# Tuning of Pt8Si7Ge (Pm) toward a target density by means of the biaxial strain in the (100) plane

Calculations with PBEsol, performed in VASP, are used to find the biaxial strain in the (100) plane that brings the density of Pt8Si7Ge (Pm) to 12.217 g/cm³ within 0.040 g/cm³. Runs are possible at -3, -1.5, 0, +1.5 and +3 % only, and no other settings were considered.

The initial run is performed at 0 % and gives 12.616 g/cm³.

The last value was found to be too high. This points to the side of +3 %, because stretching a crystal usually lowers its density, and a value of 12.225 g/cm³ was obtained with that setting.

This is within the tolerance of the target, 12.217 g/cm³, and the search was ended after two runs.